Target: an elastic constant C44 of 108.4 GPa, within 3.0 GPa, for one of 12 crystals with the Heusler structure. Calculations are done one at a time with PET-OMat-S in UPET.

Known volume per atom values for the candidates, from earlier calculations:

| candidate | volume per atom (Å³) |
|---|---|
| MnAg2Sn | 18.7 |
| Mn2FeCo | 11.2 |
| NbCo2Ag | 13.8 |
| CuRh2Sn | 15.0 |
| Zr2HfGa | 20.6 |
| ScZr2Al | 21.1 |
| MgCdAg2 | 19.0 |
| LiAl2Ir | 13.7 |
| Sr2LuIn | 35.7 |
| Li2AgBi | 19.2 |
| CuAgAu2 | 16.5 |
| TiCu2Ag | 14.3 |

Among crystals with the Heusler structure, a larger volume per atom mostly goes with a lower elastic constant C44, according to earlier results. The choice follows this.

1. Beginning with CuAgAu2 gives 39.3 GPa.
2. The result lies below the target. The next candidate therefore has a smaller volume per atom: LiAl2Ir, at 13.7 Å³, which gives 107.0 GPa.

It meets the target of 108.4 GPa. This is the crystal sought.